This section determines the share of As replaced by Sb at which CdSiAs2 (I-42d) has a transverse speed of sound of 1.590 km/s, within 0.020 km/s, using SevenNet-l3i5 in SevenNet. Only the following settings are available for the runs: 0, 25, 50, 75 and 100 %.

Starting at 50 %, the calculation yields 1.739 km/s.

Too high so far. A single run cannot show the direction, so the next run is at 100 %, which gives 1.596 km/s. With this, the search is complete after two runs.